**Matching a wanted density of states near the Fermi level among films with (10-10) faces that contain palladium**

Which of 8 films with (10-10) faces that contain palladium has a density of states near the Fermi level of 0.76 states/eV per atom, within 0.02 states/eV per atom? To find out, the density of states near the Fermi level is calculated with PBE in Quantum ESPRESSO, one candidate at a time.

From earlier calculations, the mean nearest-neighbour distance of each candidate is already known:

| candidate | crystal structure | film | mean nearest-neighbour distance (Å) |
|---|---|---|---|
| PdTe2(10-10) | CdI2 type | 14.1 Å | 2.690 |
| In3Pd2(10-10) | P-3m1 | 4.0 Å | 2.715 |
| Pd2Si(10-10) | P-62m | 22.6 Å | 2.459 |
| Pd3Te4Se2(10-10) | – | 11 Å, Se at the surface | 2.641 |
| TiPdGe(10-10) | P-62m | 15.4 Å | 2.572 |
| Pd6SiGe2(10-10) | P-62m | 17.4 Å | 2.511 |
| Pd3Te4S2(10-10) | – | 11 Å, S at the surface | 2.565 |
| YAlPd(10-10) | P-62m | 18.6 Å | 2.758 |

Among films with (10-10) faces that contain palladium, a larger mean nearest-neighbour distance has mostly gone with a higher density of states near the Fermi level in earlier results, and the search uses this to pick candidates.

The search starts with PdTe2(10-10), whose density of states near the Fermi level turns out to be 0.39 states/eV per atom. The result is too low. Aiming higher, we pick a candidate with a larger mean nearest-neighbour distance, namely YAlPd(10-10) with 2.758 Å, and obtain 0.76 states/eV per atom. This crystal meets the target, and the search stops here.